Strain along [0001] under uniaxial stress needed for a given uniaxial stress in Al5Mo (P6_322)

This entry records a search for the strain along [0001] under uniaxial stress at which Al5Mo (P6_322) attains a uniaxial stress of 2.73 GPa to within 0.60 GPa, using r2SCAN in VASP 6.6.1. For this question the available runs cover -2, -1, +1 and +2 % only.

The search begins at +2 %, where the result is 5.26 GPa. So far the result is too high. It is known that more stretching needs more tensile stress, so −1 % is the natural next step, and it gives −2.83 GPa. A linear estimate from the last two results puts the target near +1.1 %, so the next run is at +1 %, the closest setting available, and gives 2.71 GPa. The result lies within the allowed deviation from the target, so the search ends after three runs.